# Selection of a crystal by band gap from crystals of space group Pm-3m

The question is which of 10 crystals of space group Pm-3m has a band gap of 4.104 eV, within 0.200 eV. The band gap is calculated with r2SCAN+D4 in the unnamed plane-wave code, one candidate at a time. The candidates are listed below together with their known mean atomic masses.

| candidate | mean atomic mass (u) |
|---|---|
| Cs3SF | 89.96 |
| Na3SI | 45.59 |
| Na3LiF4 | 18.99 |
| Sr3CaO4 | 45.87 |
| SrCa3O4 | 33.98 |
| NaLi3H4 | 5.98 |
| Na3LiH4 | 9.99 |
| Mg3ZnO4 | 25.29 |
| NaLi3F4 | 14.98 |
| Cs3TeF | 109.07 |

The choice was guided by earlier results for crystals of space group Pm-3m, in which a higher mean atomic mass usually accompanied a smaller band gap. Starting with Mg3ZnO4, the calculation gives a band gap of 3.096 eV. This is too low, so a crystal with a lower mean atomic mass is taken next: Na3LiH4, with a mean atomic mass of 9.99 u. It gives 4.127 eV. This crystal is therefore the one that was sought, and the search ended there.